Runs with mBJ in VASP were made to find the biaxial strain in the (0001) plane at which SiSn3O8 (R-3) had a band gap of 2.346 eV, within 0.020 eV. Before these calculations, the structures had been relaxed with PBEsol. The set of settings at which runs could be made was restricted to 0, +0.8, +1.6 and +2.4 %.

At 0 %, the first run gave 2.616 eV. A value that was too high came from the first run, which had used the setting at the end of the range. The search therefore continued with +1.6 % on the only side left, and this run gave 2.359 eV. The result lay close enough to the target of 2.346 eV, so the search stopped here.